Calculations with PBE in Quantum ESPRESSO 7.5 are performed on one candidate at a time to find which of 11 crystals of space group I4mm has a Fermi velocity of 2.606 ×10⁵ m/s, within 0.200 ×10⁵ m/s.

As a starting point, the volume per atom of each candidate, as determined in earlier calculations, is shown below.

| candidate | volume per atom (Å³) |
|---|---|
| WSiGe | 14.6 |
| TaSiGe | 15.6 |
| PdWSi | 14.5 |
| FeCoPt | 13.0 |
| NiCuRh | 12.5 |
| FeCoPd | 13.0 |
| FeCoNi | 11.2 |
| AlCoAg | 14.0 |
| VWSi | 14.0 |
| AlNiCu | 12.2 |
| SnP | 22.8 |

Earlier results for crystals of space group I4mm show that those with a larger volume per atom mostly have a higher Fermi velocity. This trend was used to guide the choice of candidates.

1. The first crystal examined is AlNiCu, and its Fermi velocity is 6.362 ×10⁵ m/s.
2. To lower the result, a crystal with a smaller volume per atom is selected: FeCoNi (11.2 Å³). Its calculation yields 2.658 ×10⁵ m/s.

This crystal meets the target within the tolerance and is thus the one being looked for.